### Tuning the density of Mn2SeS (P-6m2) by pressure

At which pressure does the density of Mn2SeS (P-6m2) equal 7.50 g/cm³, within 0.08 g/cm³? The question is answered by PBEsol calculations in VASP. The setting can take only the values 0, 5, 10, 15 and 20 GPa, and no others are available for calculation.

Starting at 10 GPa, the calculation gives 7.02 g/cm³. At this stage the result was too low. It is known that pressure raises the density. Accordingly, the search moved to 20 GPa, where the calculated value was 7.49 g/cm³. This result lies within the tolerance, and the search ended.